At which strain along [001] under uniaxial stress does the volume per atom of CaSn3 (Cu3Au type) come to 27.295 Å³, within 0.009 Å³? Calculations with PET-OMat-S, run in UPET, are used to find out. Results can only be obtained for 0, +1, +2 and +3 %.

The first run, at 0 %, gives 27.193 Å³. At this stage the result is too low. It is known that stretching a crystal usually gives it more volume, so the search moved to +1 %, which gave 27.241 Å³.

On a linear estimate from the two latest runs, the target lies near +2.1 %. The nearest setting is +2 %, giving 27.297 Å³. As this is within the tolerance around the target, the search ends.